The question here is at which pressure the minimum direct gap of Mg4CBr4 (I4/mmm) reaches 1.00 eV, within 0.02 eV. I answered it with PBE calculations in Quantum ESPRESSO 7.5. I could run the calculations only at the following settings: 0, 1.5, 3 and 6 GPa.

At 0 GPa, the first calculation yielded 0.90 eV. Since the first result, taken at the outermost setting, was too low, only one direction was left to explore. The next run used 1.5 GPa and returned 0.99 eV. This falls within the tolerance, and the search was complete.